## Setting the entropy at 298 K of ScNiSb (half-Heusler) by adjustment of share of Ni replaced by Pd

Calculations with PET-OMAD-S in UPET are used to find the share of Ni replaced by Pd that brings the entropy at 298 K of ScNiSb (half-Heusler) to 33.51 J/(K·mol of atoms) within 0.20 J/(K·mol of atoms). Only the following settings can be evaluated: 0, 25, 50, 75 and 100 %.

The search begins at 25 %, which gives 31.76 J/(K·mol of atoms). Since the result falls short of the target and the direction is not yet known, a further run is made at 50 %, giving 32.67 J/(K·mol of atoms). A straight line through the last two runs reaches the target at about 73 %. The nearest available setting is 75 %, which gives 33.59 J/(K·mol of atoms). The result agrees with the target of 33.51 J/(K·mol of atoms) within the tolerance, so no further runs are needed.